The aim is to locate the thickness of a film with (010) faces for which NiCu3 (C2/m) has a mean nearest-neighbour distance of 2.4036 Å, accurate to 0.0010 Å, and VASP calculations at the PBEsol level serve this purpose. Only the settings 3.8, 5, 6.3 and 7.5 Å are accessible to the calculations, which restricts the comparison to these points.

The opening run is made at 3.8 Å and returns 2.3994 Å. A value that is too low at the very end of the range leaves only the settings on one side to be tried, and the search accordingly moved to 6.3 Å, where the result was 2.4180 Å. The values at 3.8 Å and 6.3 Å fall on either side of the target, which leads to a calculation at 5 Å between them, with the result 2.4031 Å. This value is within the tolerance of the target, so no further runs were needed, and the search was complete after three runs.